Which pressure brings the mean nearest-neighbour distance of ZnS (wurtzite) to its target value

We have been determining, by calculation with Stillinger-Weber in LAMMPS, which pressure gives ZnS (wurtzite) a mean nearest-neighbour distance of 2.3060 Å to within 0.0020 Å. Our runs are restricted to 0, 2.5, 5 and 7.5 GPa, which means any answer must come from among these points.

The search opened with a run at 0 GPa, which gave 2.3409 Å. The value obtained so far was too high, and since pressure usually brings the atoms closer together, the search moved to 2.5 GPa, which gave 2.3203 Å. From a linear estimate based on the last two runs we expected the target at about 4.2 GPa, so we ran at 5 GPa, the closest setting available, and obtained 2.3058 Å. Since this is within the tolerance, the search was complete.